**Transverse speed of sound of ZnS (wurtzite) as a function of pressure**

This run series determines the pressure at which the transverse speed of sound of ZnS (wurtzite) reaches 2.58 km/s, within 0.01 km/s. Each run is a PBEsol calculation in VASP. Calculations are restricted to the settings 0, 2.5, 5 and 10 GPa.

At 0 GPa, the first run gives 2.84 km/s. An extreme setting was used first. Its result is too high. This leaves the settings on one side only. The workflow selects 2.5 GPa from them and obtains 2.78 km/s. The linear estimate through the two latest points is 10.8 GPa. Rounded to an available setting, this is 10 GPa. The calculation there gives 2.58 km/s. The run at 10 GPa gives 2.58 km/s. This meets the target of 2.58 km/s. The search took three runs.

All runs from this workflow are collected in the following table. They appear in the order of execution.

| pressure (GPa) | transverse speed of sound (km/s) |
|---|---|
| 0 | 2.84 |
| 2.5 | 2.78 |
| 10 | 2.58 |